The task is to find the biaxial strain in the (010) plane that gives FeNi2Pt (P2/m) a mean nearest-neighbour distance of 2.5439 Å, to within 0.0020 Å. The mean nearest-neighbour distance is calculated with MACE-MPA-0 in MACE. Only the settings 0, +0.75, +1.5 and +2.25 % can be computed.

At 0 %, the calculation yields 2.5109 Å.

The value so far is too low. It is known that stretching a crystal usually moves its atoms apart. The next setting is therefore +1.5 %, on the side this points to. It gives 2.5398 Å.

The last step went the right way but not far enough. The next run, further on at +2.25 %, gives 2.5511 Å.

The search therefore finds no suitable setting. The target of 2.5439 Å lies between the results of the adjacent settings +1.5 % and +2.25 %. Both lie outside the tolerance. The closer one is +1.5 %, which yields 2.5398 Å. Interpolating linearly between the two gives about +1.77 %.